**Finding the pressure that gives PtIr5W6 (Pmm2) a chosen lattice parameter a**

At which pressure does the lattice parameter a of PtIr5W6 (Pmm2) reach 2.781 Å, within 0.002 Å? Calculations with PET-OMat-S in UPET 0.3.1 answer this. For this question the available settings are 0, 2.5, 5 and 10 GPa. No other values can be computed.

Starting at 0 GPa, the calculation gives 2.789 Å.
Here the value is too high, and pressure usually shortens the lattice parameters. This points to 5 GPa as the next setting, which yields 2.773 Å.
A straight line through the last two runs reaches the target at about 2.5 GPa. The nearest available setting is 2.5 GPa, which gives 2.781 Å.
The target, 2.781 Å, is reached within the tolerance, so the search ends.

The following table records each of these runs in sequence, from the first to the last.

\begin{tabular}{lr}
\hline
pressure (GPa) & a (Å) \\
\hline
0 & 2.789 \\
5 & 2.773 \\
2.5 & 2.781 \\
\hline
\end{tabular}